# The biaxial strain in the (010) plane at which GaInO3 (Cm) reaches the target band gap

For GaInO3 (Cm), the band gap is to be brought to 1.59 eV, within 0.01 eV, by varying the biaxial strain in the (010) plane. Calculations with PBEsol in the unnamed plane-wave code supply the values. Only the settings -2.4, -1.6, -0.8 and 0 % can be computed.

Starting at 0 %, the calculation returns 1.40 eV.

A value too low at the extreme setting leaves settings on one side only. Of these, −0.8 % comes next. Its result is 1.49 eV.

By a linear estimate from the two most recent runs, the target lies at about −1.69 %. At −1.6 %, the nearest available setting, the result is 1.57 eV.

The target has not yet been reached in this direction, so −2.4 %, further along, is tried next and gives 1.59 eV.

This is within the tolerance, and the search ends.